Screening crystals of space group P-3m1 for a target elastic constant C11

This search aimed to find, among 9 crystals of space group P-3m1, one whose elastic constant C11 came within 10.00 GPa of 114.37 GPa. Each candidate was calculated in turn with PET-OMAD-S using UPET.

The table below lists the volume per atom of the candidates, as obtained in earlier calculations.

```
candidate,volume per atom (Å³)
In3Te2S,26.58
SrSi2Sn2,25.59
LiGaS2,16.20
Zr2Nb4C3,14.68
SrAl2H2,15.96
Cd2SnS3,20.95
HfTi2C2N,10.47
Ga3Pt2,16.27
YScInN3,12.63
```

For crystals of space group P-3m1, a larger volume per atom had mostly coincided with a lower elastic constant C11 in earlier results, so candidates were selected with this in mind.

The search began with SrSi2Sn2, which gave 81.95 GPa.

The value fell short of the target, and Cd2SnS3, whose volume per atom of 20.95 Å³ was smaller, was calculated next. It gave 109.32 GPa.

This crystal met the target within the tolerance, which concluded the search after two runs.